One by one, 15 crystals that contain indium are calculated with r2SCAN in VASP, with the goal of finding an effective hole mass of 2.183 mₑ within 0.080 mₑ. The crystal structures entering these calculations had been relaxed with PBE in a prior step.

Earlier calculations give the band gap of each candidate, as listed in the following table.

```
candidate,structure,band gap (eV)
AlInP2,P3m1,1.4
ScInSiGeO7,P1,3.8
GaIn3P4,Cm,0.9
Al3InN4,P-6m2,2.6
ScAl3In2N6,P3m1,1.1
Y2ScInN4,R-3m,1.2
Al2InBN4,P3m1,1.5
YAl2In3N6,Cm,1.2
AlIn4P5,R3m,1.2
Al3Ga4InN8,Cm,2.2
Sc4InN5,C2/m,1.1
In2BrCl,P4/mmm,1.5
AlGaInP3,Imm2,1.8
YInSi2O7,C2,4.1
Al2InP2N,I-4m2,0.7
```

The choice of candidates is guided by earlier results for crystals that contain indium, in which a larger band gap usually came with a larger effective hole mass. For AlInP2, the first candidate, the calculated effective hole mass is 0.312 mₑ. Since the value is too low, we move to a crystal with a larger band gap, namely YInSi2O7 at 4.1 eV. Its result is 2.598 mₑ. A linear estimate from the last two results suggests a band gap near 3.6 eV. The closest remaining candidate is ScInSiGeO7, with 3.8 eV, which yields 2.168 mₑ. That crystal meets the target within the tolerance, so the search concludes here, having taken three runs.